To settle which biaxial strain in the (10-10) plane yields a volume per atom of 22.185 Å³ for GaInP2 (R3m), within 0.050 Å³, a series of PET-OMat-S+D3(BJ) calculations was run in UPET 0.3.1. Runs are available at -3.6, -2.4, -1.2 and 0 % and at no other settings.

The search begins at 0 %, where the result is 22.851 Å³. So far the result is too high. Physics offers a guide here: stretching a crystal usually gives it more volume. Following that hint, the next run uses -2.4 % and yields 22.172 Å³. This is within the tolerance of the target value, so no further runs are needed.